The task is to find which of 11 films with (100) faces has a surface energy of 1.26 J/m², within 0.05 J/m². Single-candidate runs with MACE-MPA-0+D3(BJ) in MACE 0.3.16 are used.

The mean nearest-neighbour distance of each candidate, known from earlier calculations, is listed below.

| candidate | crystal structure | film | mean nearest-neighbour distance (Å) |
|---|---|---|---|
| Sr4Bi2O(100) | I4/mmm | 10.1 Å | 2.842 |
| GaIn2As3(100) | I-4m2 | 8.4 Å | 2.556 |
| ZnGeN2(100) | Pna2_1 | 8.2 Å | 1.863 |
| SnSiO4(100) | P-42_1m | 8.9 Å | 1.806 |
| ScGaO3(100) | C2/m | 12.5 Å | 1.897 |
| GeO2(100) | Pbcn | 8.7 Å | 1.852 |
| MgBi2O6(100) | P4_2/mnm | 9.7 Å | 2.084 |
| Sr2ZrSnO6(100) | I4/m | 5.8 Å | 2.099 |
| In3SbAsP(100) | Imm2 | 10.9 Å | 2.618 |
| TaAlO4(100) | C2/m | 5.8 Å | 1.849 |
| ScInO3(100) | C2/m | 23.0 Å | 2.066 |

For films with (100) faces, earlier results indicate that the surface energy is mostly lower when the mean nearest-neighbour distance is larger. This is used to select candidates. First, GeO2(100) is calculated, giving 1.88 J/m². Since the result exceeds the target, the search turns to In3SbAsP(100), whose mean nearest-neighbour distance is larger, at 2.618 Å. Its result is 0.64 J/m². The result is too low. Sr2ZrSnO6(100), with a smaller mean nearest-neighbour distance of 2.099 Å, follows and gives 1.27 J/m². This crystal satisfies the tolerance for the target value 1.26 J/m², which ends the search after three runs.